Selecting a crystal from crystals of space group P3m1 by its density

Which of 16 crystals of space group P3m1 has a density of 6.736 g/cm³, within 0.200 g/cm³? I calculate the density with rev-vdW-DF2 in VASP, one candidate at a time. I start from the known mean atomic mass of the candidates, listed here.

| candidate | mean atomic mass (u) |
|---|---|
| ZrHfSeS3 | 74.14 |
| TiSnSe2S2 | 64.77 |
| Mo2TeSe2S | 84.92 |
| ZrHfVS6 | 57.00 |
| ReWTe3Se | 138.64 |
| PtSeO | 96.68 |
| VWTe2Se2 | 107.99 |
| ReSnS4 | 72.19 |
| ZrGeSnC | 73.64 |
| W3MoTe4Se4 | 122.81 |
| Hf2Te2SeS | 120.54 |
| Hf5Te4Se6 | 125.11 |
| Si3GePb2C4 | 61.93 |
| NbMo3Se3S5 | 64.83 |
| TaWSe3S | 105.63 |
| Si4GeSn2C5 | 40.20 |

Earlier results for crystals of space group P3m1 show that those with a higher mean atomic mass mostly have a higher density. I use this to choose the next candidate.

The first candidate is Hf2Te2SeS, with a density of 7.508 g/cm³. Too high, so I move to a lower mean atomic mass and pick VWTe2Se2 (107.99 u). The result is 7.867 g/cm³. The result for VWTe2Se2 moved away from the target, against the rule of thumb, so the mean atomic mass is not all that counts. I continue the search. To lower the result, the search moves to a lower mean atomic mass, selecting Mo2TeSe2S (84.92 u). The value obtained is 6.766 g/cm³. With this crystal the search is complete after three runs.